Identification of a crystal with a specified band gap among crystals that contain indium

Among 11 crystals that contain indium, one with a band gap of 2.3 eV, within 0.1 eV, is sought. The band gap is calculated for one candidate at a time at the PBE level with Quantum ESPRESSO.

The formation energy of each candidate, as known from earlier calculations, is listed in the following table.

| candidate | structure | formation energy (eV/atom) |
|---|---|---|
| In4SbN3 | Pmm2 | 0.229 |
| Y6GaInN8 | C2/m | −1.218 |
| Sc2AlGaIn2N6 | Pmm2 | −0.637 |
| LiIn4Cu | I422 | −0.074 |
| Sc3Zn2InO8 | Cm | −2.499 |
| Al5In2As6P | Cm | −0.420 |
| AlGaIn4N6 | Cm | −0.210 |
| Al3InCd2O8 | R-3m | −2.145 |
| InAs | rock salt | −0.050 |
| InP | R-3m | −0.141 |
| InB3N4 | P-6m2 | 0.595 |

Candidates are selected on the basis that, for crystals that contain indium, earlier results mostly link a higher formation energy with a smaller band gap.

1. Calculation of the first candidate, In4SbN3, gives 0.0 eV.
2. Since this result is too low, a crystal with a lower formation energy is selected next: Sc3Zn2InO8, with −2.499 eV/atom, which gives 2.3 eV.

This result is within the tolerance, so this crystal was identified as the one sought.